The band gap of Ga3P2N (Cc) is to reach 1.775 eV, within 0.006 eV, by choice of the strain along [010] under uniaxial stress. Runs use HSE06@PBE in GPAW. The structures used here were relaxed with PBE in advance. Runs are possible only at the following settings: -2.4, -1.6, -0.8 and 0 %.

A first run at 0 % yields 1.723 eV. The result of the first run, made at an end of the range, is too low. Only settings on one side are left, and -1.6 % comes next, giving 1.787 eV. Between -1.6 % and 0 % the target is crossed. The run at -0.8 % gives 1.756 eV. No setting meets the tolerance. The target of 1.775 eV lies between the results for the neighbouring settings -1.6 % and -0.8 %, but neither is close enough. The closer is -1.6 %, with 1.787 eV. A straight line between the two reaches the target at about -1.29 %.